## Finding a crystal with a target longitudinal speed of sound among crystals of three elements

Among 12 crystals of three elements, I looked for one with a longitudinal speed of sound of 8.8 km/s (within 0.2 km/s), calculating candidates one by one with PBE in the unnamed plane-wave code. The mean nearest-neighbour distance of each candidate is known from earlier calculations and is listed below.

| candidate | structure | mean nearest-neighbour distance (Å) |
|---|---|---|
| Eu2TeS | P4/mmm | 3.118 |
| PbTiO3 | cubic perovskite | 2.148 |
| Ga3AlAs4 | P-4m2 | 2.484 |
| LaAl3Pd | I4mm | 2.654 |
| TaRuN2 | P-3m1 | 2.174 |
| ZnAl2Se4 | I-4 | 2.434 |
| TaNbN2 | P-3m1 | 2.234 |
| K2WCl6 | Fm-3m | 2.639 |
| HfSi3O8 | P2/m | 1.833 |
| Sn4Se7S | R3m | 2.707 |
| AlIn5N6 | P31m | 2.062 |
| YHF | half-Heusler | 2.348 |

The choice of the next candidate is guided by earlier results for crystals of three elements, in which a larger mean nearest-neighbour distance mostly coincided with a lower longitudinal speed of sound.

The calculation for TaNbN2, the first candidate, gives 7.1 km/s. Since the result is below the target, I chose a crystal with a smaller mean nearest-neighbour distance, namely AlIn5N6 (2.062 Å), which gave 5.8 km/s. For AlIn5N6, the outcome departed from the target instead of approaching it, indicating that the mean nearest-neighbour distance is only a rough guide. Since the result is below the target, I chose a crystal with a smaller mean nearest-neighbour distance, namely HfSi3O8 (1.833 Å), which gave 8.9 km/s. This crystal is accordingly the one that was being looked for, and no further candidates need to be examined.